A step-by-step search among aluminium vacancies for a target defect formation energy

The target is a defect formation energy of 12.986 eV, with a tolerance of 0.500 eV. There are 11 aluminium vacancies to choose from. We calculate them one at a time, with r2SCAN in the unnamed plane-wave code. Earlier calculations give the outward shift of the neighbours of each candidate. The table below lists these values.

```
candidate,crystal structure,defect,mean outward shift of neighbours (Å)
Ti5AlSb2,I4/mcm,"Al vacancy, cell of 31 atoms",0.0
LaYAl6,P-6m2,"Al vacancy (site 1 of 2), cell of 47 atoms",0.0
Al4Ga2Sb5As,P3m1,"Al vacancy (site 2 of 4), cell of 35 atoms",-0.3
Al6InSb7,R3m,"Al vacancy (site 6 of 6), cell of 41 atoms",-0.2
AlGaPN,Pmm2,"Al vacancy, cell of 31 atoms",0.3
Sc2AlInO6,R3,"Al vacancy, cell of 39 atoms",0.3
NbAl6W,P4/mmm,"Al vacancy (next to 8 Al, 2 Nb and 2 W), cell of 31 atoms",-0.1
TiTaAl2,P4/mmm,"Al vacancy, cell of 31 atoms",0.0
Ti4Al2WC3,R3m,"Al vacancy (next to 6 Al and 6 Ti), cell of 39 atoms",0.0
AlGa3O6,R3,"Al vacancy, cell of 39 atoms",0.2
TiAl6Mo,C2/m,"Al vacancy (next to 8 Al, 2 Mo and 2 Ti), cell of 23 atoms",0.0
```

We can use earlier results for aluminium vacancies. In these, a larger outward shift of the neighbours usually comes with a higher defect formation energy. So the outward shift of the neighbours helps us choose.

Our first choice is the Al vacancy in NbAl6W. For it we obtain 1.149 eV.

This result is too low. So we pick a crystal with a larger outward shift of the neighbours. We choose the Al vacancy in Sc2AlInO6, whose outward shift of the neighbours is 0.3 Å. It gives 13.159 eV.

That is a match. The crystal meets the target of 12.986 eV, and the search ends after two runs.